Here the candidates are 11 crystals that contain nickel, and the target is a density of 3.5 g/cm³ within 0.2 g/cm³. We compute it with PET-OMat-S in UPET 0.3.1 for one crystal at a time.

Below is the mean atomic mass of each candidate, known before the search starts.

| candidate | structure | mean atomic mass (u) |
|---|---|---|
| Co2NiTe4 | spinel | 98.1 |
| FeCo3Ni3Ge | P4mm | 60.2 |
| MnFe2Co2Ni7 | Pmmm | 57.9 |
| CoNi3Ag4 | R3m | 83.3 |
| TaNi6W | P-6m2 | 89.6 |
| Ni3PdSi2 | P-3m1 | 56.4 |
| Rb2NiF6 | Fm-3m | 38.2 |
| Al3In3Ni2 | P2/m | 67.8 |
| NaSmNi4Si2 | P-6m2 | 58.0 |
| ZnAl2Ni | P2_1/m | 44.5 |
| K2NiF6 | Fm-3m | 27.9 |

In earlier work on crystals that contain nickel, crystals with a higher mean atomic mass mostly had a higher density. We rely on this trend, within crystals that contain nickel, to pick the next candidate.

Starting with Ni3PdSi2, we find a density of 7.9 g/cm³. That is too high, so the next candidate has a lower mean atomic mass: K2NiF6, with 27.9 u. It gives 3.0 g/cm³. A straight line through the last two results puts the target at a mean atomic mass of about 30.8 u. Of the crystals left, Rb2NiF6 comes nearest (38.2 u), and it gives 3.6 g/cm³. This is the crystal that meets the target of 3.5 g/cm³, so the search is complete.